For 11 crystals that contain oxygen, the aim is to find one with a minimum direct gap of 1.758 eV (tolerance 0.100 eV). The minimum direct gap was obtained one candidate at a time, using PBE+D3 in CP2K. Structural relaxation was done separately with PBE, and the relaxed structures were used as input.

Already known for each candidate is the mean atomic mass, as listed here:

```
candidate	structure	mean atomic mass (u)
LiCuO	I4/mmm	28.8
SrSnO3	cubic perovskite	50.9
SiO2	fluorite	20.0
TeO2	P2_12_12_1	53.2
CdSnO3	C2/m	55.8
MgZnAl4O8	F-43m	23.3
SnO2	P6_222	50.2
SiO2	I4/mmm	20.0
GaInO3	Cm	46.5
Mg3Zn2O5	Immm	28.4
MgZn3O4	P3m1	35.6
```

Previous results on crystals that contain oxygen were used as a guide. For these, a higher mean atomic mass has mostly been accompanied by a smaller minimum direct gap.

CdSnO3 was calculated first and gives 0.317 eV.

Too low a value is obtained, so the search moves to a lower mean atomic mass. GaInO3, at 46.5 u, gives 1.145 eV.

From a straight line through the two most recent results, a mean atomic mass of about 39.6 u is expected to meet the target. MgZn3O4, with 35.6 u, is nearest among those left and yields 1.123 eV.

For MgZn3O4, the result went the wrong way despite its mean atomic mass. Other factors besides mean atomic mass clearly play a part, so further candidates are calculated. To bring the result up, LiCuO was tried, having a lower mean atomic mass of 28.8 u. It gives 1.690 eV.

This crystal is thus the one that was sought, found after four runs.